**Finding a crystal with a set change in volume per atom among antimony-doped crystals**

Which of 13 antimony-doped crystals has a change in volume per atom of -1.920 %, within 0.100 %? The change in volume per atom is calculated with PBE in Quantum ESPRESSO 7.5, one candidate at a time. Table of distances to the site's neighbours for the candidates, taken from earlier calculations:

```json
[
  {"candidate": "HgTe", "crystal structure": "P3_121", "defect": "Sb-doped, cell of 24 atoms", "mean distance to neighbours (Å)": 2.96},
  {"candidate": "SiGeSn2", "crystal structure": "R3m", "defect": "Sb-doped, cell of 28 atoms", "mean distance to neighbours (Å)": 2.78},
  {"candidate": "BeSnAs2", "crystal structure": "R3m", "defect": "Sb-doped, cell of 28 atoms", "mean distance to neighbours (Å)": 2.68},
  {"candidate": "InMo3Se3", "crystal structure": "P6_3/m", "defect": "Sb-doped, cell of 28 atoms", "mean distance to neighbours (Å)": 2.89},
  {"candidate": "MgGeSeS", "crystal structure": "Pmm2", "defect": "Sb-doped, cell of 32 atoms", "mean distance to neighbours (Å)": 2.82},
  {"candidate": "CuAuSnBi", "crystal structure": "P3m1", "defect": "Sb-doped, cell of 36 atoms", "mean distance to neighbours (Å)": 2.87},
  {"candidate": "Si2Ge3C", "crystal structure": "P3m1", "defect": "Sb-doped, cell of 24 atoms", "mean distance to neighbours (Å)": 2.57},
  {"candidate": "SiC", "crystal structure": "P6_3mc", "defect": "Sb-doped, cell of 32 atoms", "mean distance to neighbours (Å)": 2.08},
  {"candidate": "AlGa4As4P", "crystal structure": "R3m", "defect": "Sb-doped, cell of 30 atoms", "mean distance to neighbours (Å)": 2.61},
  {"candidate": "Mg5ZnO6", "crystal structure": "P2/m", "defect": "Sb-doped, cell of 48 atoms", "mean distance to neighbours (Å)": 2.30},
  {"candidate": "InSe", "crystal structure": "rock salt", "defect": "Sb-doped, cell of 32 atoms", "mean distance to neighbours (Å)": 2.94},
  {"candidate": "Al3GaP2N2", "crystal structure": "Pm", "defect": "Sb-doped, cell of 32 atoms", "mean distance to neighbours (Å)": 2.54},
  {"candidate": "Sn4As3P", "crystal structure": "Pm-3m", "defect": "Sb-doped, cell of 32 atoms", "mean distance to neighbours (Å)": 2.88}
]
```

Past results for antimony-doped crystals: where the distance to the site's neighbours is larger, the change in volume per atom is mostly smaller. Choosing candidates on that basis. For Sb-doped InSe, taken first, the calculated change in volume per atom is 0.762 %. Result above target. Next candidate Sb-doped HgTe, whose distance to the site's neighbours of 2.96 Å is larger. It gives -1.980 %. This crystal meets the target of -1.920 %. Search ended after two runs.